This entry searches 13 crystals of space group Cmmm for one with a net spin moment per atom of 2.06 μB, allowing 0.08 μB. I calculate candidates in turn with PBE, using GPAW. Below, the candidates are listed with their density of states near the Fermi level, taken from earlier calculations.

```
candidate  DOS within 0.2 eV of the Fermi level (states/eV per atom)
TaNiO4                                                          0.31
NbVSe4                                                          0.78
Fe4Co3Pd                                                        0.97
HfVCo4Si4                                                       0.59
Fe2NiPt                                                         0.63
CrSnS4                                                          0.49
BaMn2O3                                                         0.34
Mn2AlB2                                                         0.51
Zr3VN4                                                          0.39
VWSe4                                                           0.86
Fe3Co2Pd                                                        0.97
Fe5CuPt2                                                        0.81
Fe2CoNi                                                         0.92
```

The choice is guided by earlier results for crystals of space group Cmmm. In these, crystals with a higher density of states near the Fermi level mostly also have a larger net spin moment per atom.

The calculation for CrSnS4, the first candidate, gives 0.35 μB. Below target. The next choice is Fe4Co3Pd, with a higher density of states near the Fermi level of 0.97 states/eV per atom, giving 2.13 μB. The search is complete after two runs, since this crystal is the one that was looked for.